Our task is to find the pressure for which the lattice parameter a of WMo3N4 (P6_3mc) comes to 5.718 Å, allowing a deviation of 0.003 Å. The calculations are done with r2SCAN in the unnamed plane-wave code. Runs were not possible at arbitrary settings. We could use 0, 2.5, 5 and 7.5 GPa and no others.

At 0 GPa, the starting point, the calculation yields 5.727 Å.
The result so far is too high. Since pressure usually shortens the lattice parameters, the next setting should lie on the side that corrects this, so we ran 5 GPa, which gave 5.696 Å.
From a linear estimate based on the last two runs, about 1.5 GPa should reach the target. The closest setting available is 2.5 GPa, giving 5.712 Å.
The target of 5.718 Å falls between the results of the neighbouring settings 0 GPa and 2.5 GPa. Because neither result is within the tolerance and there is nothing in between to try, the search ends here. The closest result, 5.712 Å, comes from 2.5 GPa. A straight-line estimate between the two gives about 1.5 GPa.